This search looks through 11 crystals of space group Pmmm for an effective electron mass of 0.304 mₑ, within 0.030 mₑ. I ran PBEsol calculations in GPAW 26.7.0 for one candidate after another.

From earlier calculations I already have the band gap for every candidate, as shown in the following table.

| candidate | band gap (eV) |
|---|---|
| KPbIBrCl | 1.1 |
| BaZrSnPbO6 | 3.2 |
| SrHfTiPbO6 | 2.2 |
| HfSiSn2O8 | 1.6 |
| CsPbI2Cl | 2.2 |
| Cs2SnPbI5Br | 0.6 |
| K2SnPbIBr5 | 0.5 |
| ZrHfTi6O16 | 2.0 |
| HfTi2SiO8 | 1.3 |
| Rb2SnPbIBr5 | 0.6 |
| Cs2IBr | 3.7 |

I guide the choice by a trend seen in earlier results for crystals of space group Pmmm: those with a larger band gap mostly have a larger effective electron mass.

1. I started with ZrHfTi6O16 and obtained 0.981 mₑ.
2. The result is above the target. Next came K2SnPbIBr5, with a smaller band gap of 0.5 eV, which gave 0.129 mₑ.
3. The result is below the target. Next came KPbIBrCl, with a larger band gap of 1.1 eV, which gave 0.153 mₑ.
4. Since the value falls short of the target, I took HfSiSn2O8, whose band gap is larger at 1.6 eV. The result was 0.284 mₑ.

This crystal is the one I was looking for.